This entry identifies which of 12 crystals of space group P-6 has an elastic constant C33 of 614 GPa, within 10 GPa. It calculates the elastic constant C33 for one candidate at a time with PBEsol in the unnamed code.

The following table gives the formation energy of each candidate from earlier calculations.

```
candidate  formation energy (eV/atom)
Zr3Si3N8                       -1.167
ZrTaVN3                        -1.282
Hf3Si3N8                       -1.214
Ta2VN3                         -1.237
TaMoN2                         -0.896
TaNbVN3                        -1.239
TaNbC2                         -0.113
TaNbN2                         -1.332
Ta2MoN3                        -0.966
TaReMoP3                       -0.696
NbVN2                          -1.291
TaVMoP3                        -0.897
```

Among crystals of space group P-6, a higher formation energy mostly goes with a lower elastic constant C33, according to earlier results. The search uses this to choose candidates.

TaReMoP3 comes first and gives 497 GPa. That is too low, so the next candidate has a lower formation energy: Ta2MoN3, with a formation energy of -0.966 eV/atom. It gives 613 GPa. The crystal therefore fits the target, which ends the search.